## Which of the crystals that contain titanium has the wanted density

I looked for a crystal among 9 crystals that contain titanium with a density of 13.39 g/cm³ within 0.30 g/cm³, calculating one candidate at a time with PW91 in ABINIT. The mean atomic mass of each candidate is already known and is listed below.

| candidate | structure | mean atomic mass (u) |
|---|---|---|
| PbTiO3 | cubic perovskite | 60.6 |
| TiO2 | P4_2/mnm | 26.6 |
| TiOs | CsCl type | 119.0 |
| TiMoSi2 | P-6m2 | 50.0 |
| TiW | CsCl type | 115.9 |
| TiN | rock salt | 30.9 |
| ZrTiO4 | I-4m2 | 33.8 |
| TiWSi2 | P-6m2 | 72.0 |
| PbTiO3 | P4mm | 60.6 |

Earlier results for crystals that contain titanium show that those with a higher mean atomic mass mostly have a higher density. I used this to choose the candidates. I started with PbTiO3 (cubic perovskite). Its density comes out as 8.10 g/cm³. Since the value is too low, the next choice is TiW, whose mean atomic mass is higher at 115.9 u. The result is 11.98 g/cm³. That is too low, so the next candidate has a higher mean atomic mass: TiOs, at 119.0 u. It gives 13.35 g/cm³. This crystal is the one being sought, so the search ends after three runs.